The target is an elastic constant C11 of 518.0 GPa, with a tolerance of 10.0 GPa, among 9 crystals of three elements. Each candidate is calculated separately with MACE-MPA-0 in MACE 0.3.16.

Here is the mean nearest-neighbour distance of each candidate, taken from earlier calculations:

```
candidate  structure  mean nearest-neighbour distance (Å)
FeCo3Si4          R3                                2.296
Hf4CrN5         I4/m                                2.203
LiBiO3          R-3c                                1.975
Zr3HfN4       I4/mmm                                2.276
Ti4CN3         P-3m1                                2.121
TiAl3Pt2       P-3m1                                2.678
HfTi2N3       I4/mmm                                2.098
GeSn2Pb2         R3m                                2.793
Ni6Sn2P        P-62m                                2.340
```

For crystals of three elements, earlier results link a larger mean nearest-neighbour distance to a lower elastic constant C11 in most cases. This is used to pick the next candidate. Starting with TiAl3Pt2, the calculated elastic constant C11 is 169.4 GPa. Since the value falls short, a candidate with a smaller mean nearest-neighbour distance comes next. That is Ti4CN3 (2.121 Å), which gives 521.7 GPa. With this result inside the tolerance, the search is complete after two runs.